## Choice of pressure for a target density of LiZnP (half-Heusler)

We search for the pressure that brings the density of LiZnP (half-Heusler) to 3.74 g/cm³, within 0.04 g/cm³, using PET-OMat-S calculations in UPET 0.3.1. Only the settings 0, 4, 8 and 12 GPa are accessible to the calculations.

The run at 0 GPa comes first and gives 3.61 g/cm³. Because pressure raises the density, a value that is too low points to the next setting, 8 GPa. It gives 4.00 g/cm³.

Fitting a straight line to the last two runs puts the target near 2.7 GPa. At 4 GPa, the nearest available setting, the result is 3.82 g/cm³. With the target of 3.74 g/cm³ falling between the results for the neighbouring settings 0 GPa and 4 GPa, and neither within tolerance, the search ends without a match. The best available setting is 4 GPa, giving 3.82 g/cm³. The target would be reached at about 2.5 GPa on a straight line between the two.